Question: at which share of Ca replaced by Mg does the mean nearest-neighbour distance of Ca3N2 (R-3c) reach 2.2666 Å, within 0.0400 Å? Calculations with LDA in CP2K 2026.2 answer it. The only available settings are 0, 33.3, 50, 83.3 and 100 %.

At 100 %, the first run gives 2.0847 Å. The opening run took the outermost setting and fell short of the target. This leaves a single direction open. Moving to 83.3 % gives 2.1056 Å. Moving further in the same direction, to 50 %, gives 2.1605 Å. The step helped but was too small, so 33.3 % is tried next and gives 2.1958 Å. Right direction, not far enough. Next is 0 %, which gives 2.3735 Å. Between the neighbouring settings 0 % and 33.3 % the result crosses the target 2.2666 Å, yet both miss the tolerance. 33.3 % is the closest, at 2.1958 Å, and a straight line between the two results meets the target at roughly 20 %.